**Finding a crystal with a set volume per atom among crystals with the spinel structure**

Goal: find among 13 crystals with the spinel structure a crystal whose volume per atom is 23.69 Å³, within 0.60 Å³. Each candidate was calculated separately with PET-OMAD-S in UPET.

The mean atomic mass was already known for every candidate and is listed below.

```json
[
  {"candidate": "CaY2Se4", "mean atomic mass (u)": 76.3},
  {"candidate": "MgSc2S4", "mean atomic mass (u)": 34.6},
  {"candidate": "Zr2CuSe4", "mean atomic mass (u)": 80.3},
  {"candidate": "CaCo2Se4", "mean atomic mass (u)": 67.7},
  {"candidate": "Au2MoO4", "mean atomic mass (u)": 79.1},
  {"candidate": "Ag2MoO4", "mean atomic mass (u)": 53.7},
  {"candidate": "Mg2SiO4", "mean atomic mass (u)": 20.1},
  {"candidate": "Mg2GeO4", "mean atomic mass (u)": 26.5},
  {"candidate": "ZnIn2O4", "mean atomic mass (u)": 51.3},
  {"candidate": "CaCo2S4", "mean atomic mass (u)": 40.9},
  {"candidate": "Lu2CdS4", "mean atomic mass (u)": 84.4},
  {"candidate": "CaCo2O4", "mean atomic mass (u)": 31.7},
  {"candidate": "MgAl2O4", "mean atomic mass (u)": 20.3}
]
```

The choice followed earlier results for crystals with the spinel structure, in which a higher mean atomic mass was mostly accompanied by a larger volume per atom.

1. We started with CaCo2S4, which gave 17.68 Å³.
2. This was too low, so a crystal with a higher mean atomic mass came next: CaCo2Se4, whose mean atomic mass is 67.7 u. It gave 20.67 Å³.
3. Too low. The next candidate, Au2MoO4, had a higher mean atomic mass of 79.1 u and came out at 14.48 Å³.
4. This went the wrong way for Au2MoO4, contrary to the rule of thumb. Clearly the mean atomic mass did not account for everything, and the search continued. Since the result was too low, we chose Lu2CdS4, with a higher mean atomic mass (84.4 u). Its result was 23.55 Å³.

So this was the crystal in question, found after four runs.